Our question concerns WS2 (P6_3/mmc): what pressure brings its band gap to 0.79 eV, give or take 0.02 eV? To find out, we run LDA calculations in FLEUR. Before these calculations, all structures were relaxed with a different method, r2SCAN+D3(BJ). For this task, the runs have been set up at 0, 2, 4 and 6 GPa and at no other settings.

As a starting point we take 0 GPa, and the result is 0.92 eV.

Since the first run already sat at an end of the range and came out too high, the search can only move the other way. 2 GPa gives 0.79 eV. Since the value now falls within the tolerance, no further runs are needed, and the search finishes after two runs.